Share of Mn replaced by Li as a route to a target maximum atomic spin moment in MnBr2 (sheet)

For MnBr2 (sheet), we seek the share of Mn replaced by Li at which the maximum atomic spin moment comes to 4.367 μB within 0.010 μB, using PBE calculations in VASP 6.6.1. Calculations are available only at 0, 8.33, 14.29 and 25 %, so the answer must be chosen from these settings.

The first run, at 8.33 %, gives 4.392 μB. This is too high, and one run does not show which way to go, so a second run follows at 0 %. It gives 4.435 μB. A linear estimate from the last two results puts the target at about 13.2 %, so the run is made at 14.29 %, the closest setting available, and gives 4.329 μB. Between the neighbouring settings 8.33 % and 14.29 % the result crosses 4.367 μB, but no available setting lands within the tolerance. The closest is 8.33 %, at 4.392 μB. A linear estimate puts the crossing at about 10.7 %.

All runs discussed so far are collected in the following table in chronological order.

```
share replaced (%)  max. spin moment of an atom (μB)
8.33                                           4.392
0                                              4.435
14.29                                          4.329
```